Among 11 crystals of space group I-4m2, which one has an effective electron mass of 2.368 mₑ, to within 0.008 mₑ? Candidates are calculated one after the other with PBEsol in VASP.

For all candidates, the band gap has already been calculated. The values are collected below.

```
candidate    band gap (eV)
Zr5HfSi2O16          3.869
YSc2AlGa4N8          1.702
AlGa4SbAs4           0.336
AlGa2As2P            1.271
MgZn2Hg2Te5          0.338
Zn3SeS2              1.700
HfGeSn2O8            0.676
Al3Ga2SbAs4          0.840
AlIn2SbP2            0.386
Mg2ZnTe3             1.751
Ga5SbP4              0.679
```

For crystals of space group I-4m2, previous results indicate that the effective electron mass is mostly larger where the band gap is larger. The next candidate is chosen on this basis.

The first calculation is carried out for Mg2ZnTe3 and yields an effective electron mass of 0.145 mₑ. Since the result falls short of the target, the next candidate should have a larger band gap. Zr5HfSi2O16, at 3.869 eV, is selected and yields 2.367 mₑ. This crystal is therefore the one sought, and the search ends after two runs.